The task is to find the biaxial strain in the (0001) plane that brings the mean nearest-neighbour distance of Ta3Mo3C4 (P3m1) to 2.174 Å, within 0.001 Å. Each run is a PBE calculation in VASP 6.6.1. Runs are available only at -0.8, 0, +0.8 and +1.6 %.

The starting point is 0 %. There the value is 2.161 Å. So far the value is too low. We know that stretching a crystal usually moves its atoms apart. The search therefore moves to +1.6 %. The result is 2.174 Å. This falls within the tolerance. No further runs are needed.